# A search for Fermi velocity among crystals of space group P-6m2

Which of 14 crystals of space group P-6m2 has a Fermi velocity of 2.4 ×10⁵ m/s, within 0.2 ×10⁵ m/s? The Fermi velocity is calculated with WC in FLEUR MaX-R8.1, one candidate at a time. The structures used here had been relaxed beforehand with a different method, PBEsol.

The mean atomic mass of each candidate is already known and is listed below.

\begin{tabular}{lr}
\hline
candidate & mean atomic mass (u) \\
\hline
CrFe3 & 55 \\
Al3Ir & 68 \\
WMoC2 & 76 \\
ZrGeN2 & 48 \\
WMoN2 & 77 \\
Cu2AuSn & 111 \\
W2SiGe & 117 \\
TiWN2 & 65 \\
MnFe3 & 56 \\
AgAu2Sn & 155 \\
ZrRuN2 & 55 \\
TiMoN2 & 43 \\
TaNbN2 & 75 \\
Mo2AsP & 74 \\
\hline
\end{tabular}

Previous results for crystals of space group P-6m2 point to a simple pattern. Where the mean atomic mass is higher, the Fermi velocity is mostly higher as well, and the search follows that.

The search opens with CrFe3, and the result is 2.7 ×10⁵ m/s.

Above target. Next is ZrGeN2, chosen for its lower mean atomic mass (48 u), and it gives 2.6 ×10⁵ m/s.

After two runs, the answer is ZrGeN2, whose result of 2.6 ×10⁵ m/s meets the target of 2.4 ×10⁵ m/s.